### Screening crystals that contain nickel for a target volume per atom

In this section, 10 crystals that contain nickel were searched for one with a volume per atom of 12.5 Å³ to within 0.2 Å³. The runs were made one after another with WC in SIESTA. For every candidate, the mean atomic mass had been known beforehand. The values are given below.

| candidate | mean atomic mass (u) |
|---|---|
| Ni2Pt2SiGe (P4mm) | 101 |
| AlNiAg3 (Cm) | 82 |
| Al2CoNi (P2_1) | 43 |
| TiAlNi2 (Heusler) | 48 |
| Hf2NiCu (Amm2) | 120 |
| NiAuPdSn (P3m1) | 120 |
| CoNiRu2 (P2/m) | 80 |
| HfNiSi2 (P4/mmm) | 73 |
| NiRuGe4 (R-3m) | 75 |
| Ni4Pd3SiGe4 (I4mm) | 73 |

The selection was guided by earlier results for crystals that contain nickel, in which the volume per atom was mostly larger where the mean atomic mass was higher.

Starting with Al2CoNi, the calculation gave 12.0 Å³. As the value was below the target, TiAlNi2 was calculated next, having a higher mean atomic mass, 48 u. It gave 12.5 Å³. The crystal examined last was accordingly the one being looked for.